The question addressed here is which of 8 crystals that contain germanium reaches a band gap of 2.127 eV, allowing a deviation of 0.100 eV. Candidates were calculated singly with LDA in VASP. Values of the mean nearest-neighbour distance from earlier calculations are available for all candidates and are shown in the table.

| candidate | structure | mean nearest-neighbour distance (Å) |
|---|---|---|
| ZrSiGeO6 | P2 | 1.69 |
| GeSb2Se4 | I-4m2 | 2.77 |
| GeTe2 | P3_221 | 2.64 |
| HfSiGeSnO8 | I-4m2 | 1.75 |
| Si3Ge3N8 | Pm | 1.76 |
| TiGe2 | Fddd | 2.59 |
| HfTiSi3Ge | C2 | 2.58 |
| Sc2Ge2O5 | P-3m1 | 2.17 |

For crystals that contain germanium, earlier results indicate that the band gap is mostly smaller where the mean nearest-neighbour distance is larger. The choice of candidates follows this tendency.

The first candidate is ZrSiGeO6, whose band gap comes out as 4.471 eV.

To lower the result, a candidate with a larger mean nearest-neighbour distance is needed. Sc2Ge2O5, at 2.17 Å, gives 0.843 eV.

The value lies below the target. Si3Ge3N8, whose mean nearest-neighbour distance is smaller at 1.76 Å, is therefore calculated next and gives 3.471 eV.

No untried candidate has a mean nearest-neighbour distance in the range from 1.76 Å to 2.17 Å, which is where the results so far and the guiding rule place the wanted crystal. The search therefore stops here. The nearest value obtained was 0.843 eV, for Sc2Ge2O5.